## Finding the share of In replaced by Al that gives In4AsP3 (Amm2) a set lattice parameter a

GPAW calculations with PBEsol guide the search. The target is a lattice parameter a of 4.0482 Å for In4AsP3 (Amm2), within 0.0100 Å. We vary the share of In replaced by Al. The runs exist for 0, 25, 50, 75 and 100 %, and for no other settings.

The search starts at 100 %, with a result of 3.9109 Å. With the first run placed at the extreme end of the range and its result too low, the search could only move in one direction. 50 % was therefore tried next, giving 4.0509 Å. We are within the tolerance now, and the search stops after two runs. To hit 4.0482 Å exactly, the setting would be about 51.0 %, by interpolation between the runs.